For SiC (zinc blende), the share of Si replaced by Ge is sought at which the lattice parameter a comes to 4.389 Å, with a tolerance of 0.010 Å. Each run uses LDA as implemented in GPAW 26.7.0. The available runs are restricted to the settings 0, 25, 50, 75 and 100 %.

The initial run is made at 0 % and gives 4.338 Å.
Because the initial run was made at the extreme setting and its value was too low, the search could continue in one direction only. At 50 % the value is 4.441 Å.
The last two results, joined by a straight line, reach the target at roughly 25 %. At 25 %, the nearest available setting, the result is 4.389 Å.
This meets the target within the tolerance, and the search is concluded.